The aim was to find which of 15 crystals of space group I4/m that contain oxygen had a minimum direct gap of 2.242 eV, within 0.060 eV. The minimum direct gap was calculated for one candidate at a time with PBE in CP2K 2026.2. Values of the formation energy were available from earlier calculations for all candidates. They are collected in the table below.

| candidate | formation energy (eV/atom) |
|---|---|
| Ca2ZrTiO6 | -3.1674 |
| Sr2ZrPbO6 | -2.4813 |
| Ca2TaBiO6 | -2.4153 |
| La2GePbO6 | -2.1692 |
| MgCd2WO6 | -1.8222 |
| La2SiPbO6 | -2.4699 |
| MgZn2WO6 | -1.7665 |
| La2TiPbO6 | -2.6058 |
| ZrHfPb2O6 | -2.5451 |
| Mg2ZrHfO6 | -2.8340 |
| Ca2LaTaO6 | -2.9934 |
| Sr2ScSbO6 | -2.5731 |
| Sr2TaBiO6 | -2.5488 |
| Ca2TiSnO6 | -2.5824 |
| Ca2SnPbO6 | -1.8186 |

For crystals of space group I4/m that contain oxygen, earlier results indicated that the minimum direct gap is mostly smaller where the formation energy is higher. This was used to pick candidates.

1. The first calculation, for Sr2ScSbO6, gave a minimum direct gap of 3.306 eV.
2. The result was above the target, and the next candidate was chosen with a higher formation energy. This was MgCd2WO6 (-1.8222 eV/atom), which gave 1.712 eV.
3. From the last two results, a straight line pointed to a formation energy of about -2.0719 eV/atom. The remaining crystal closest to this was La2GePbO6, with -2.1692 eV/atom. Its result was 2.284 eV.

This crystal satisfied the target within the tolerance, and no further candidates were checked.